Calculations with PBE in Quantum ESPRESSO are carried out at several values of the strain along [1-100] under uniaxial stress until the density of Sc3InN4 (R-3m) lies within 0.006 g/cm³ of 5.280 g/cm³. Runs can be performed only at 0, +1.2, +2.4 and +3.6 %.

Starting at 0 %, one obtains 5.354 g/cm³. The search has so far produced a value that is too high. Because stretching a crystal usually lowers its density, it proceeds to +2.4 %, where the result is 5.279 g/cm³. That result lies within the tolerance, and the search is complete.